Question: which of 8 crystals of two elements has a degree of spin polarisation near the Fermi level of 27.51 %, within 3.00 %? The degree of spin polarisation near the Fermi level is calculated with SCAN+rVV10 in VASP 6.6.1, one candidate at a time.

The mean nearest-neighbour distance of each candidate is known from earlier calculations. The table lists them.

```
candidate   structure  mean nearest-neighbour distance (Å)
FePt           P4/mmm                               2.6550
FeNi           P4/mmm                               2.4853
MnAg3      Cu3Au type                               2.8628
MoO2         P4_2/mnm                               1.9938
MnAu3      Cu3Au type                               2.8577
MnCu3      Cu3Au type                               2.5839
MnO          wurtzite                               2.0558
FeO         rock salt                               2.1240
```

For crystals of two elements, earlier results indicate that the degree of spin polarisation near the Fermi level is mostly lower where the mean nearest-neighbour distance is larger. The search uses this to decide which candidate to try.

Run 1 is FePt. Its degree of spin polarisation near the Fermi level comes out as 51.17 %. This is too high. The next candidate is MnAg3, whose mean nearest-neighbour distance is larger, at 2.8628 Å. It gives 29.41 %. This is the crystal searched for. The search ends.